# Picking out one of the crystals of space group P3m1 that contain iodine by its band gap

The question is which of 12 crystals of space group P3m1 that contain iodine has a band gap of 1.510 eV, within 0.060 eV. We calculate the band gap with PBE+D3(BJ) in GPAW 26.7.0, one candidate at a time. Earlier calculations give us the formation energy for each candidate. They are collected here:

```
candidate  formation energy (eV/atom)
Zn2PI                           -0.35
Zn2IN                           -0.03
HfPI                            -0.92
Zn2AsI                          -0.30
Be2AsI                          -0.16
ZnPbI4                          -0.83
Be2PI                           -0.26
Be2BiI                           0.25
Be2SbI                           0.08
Cu2PI                            0.12
ZnHgPI                          -0.25
CaPb2I6                         -1.29
```

The choice is guided by earlier results for crystals of space group P3m1 that contain iodine, in which a higher formation energy mostly came with a smaller band gap.

We start with Zn2IN, and its band gap comes out at 0.227 eV.

We're under the target, so the next candidate should have a lower formation energy. ZnPbI4 has -0.83 eV/atom, and it comes out at 1.394 eV.

The linear estimate says a formation energy of about -0.91 eV/atom. The best match left is HfPI, with -0.92 eV/atom, and it comes out at 1.517 eV.

So this crystal is the match, and the search ends after three runs.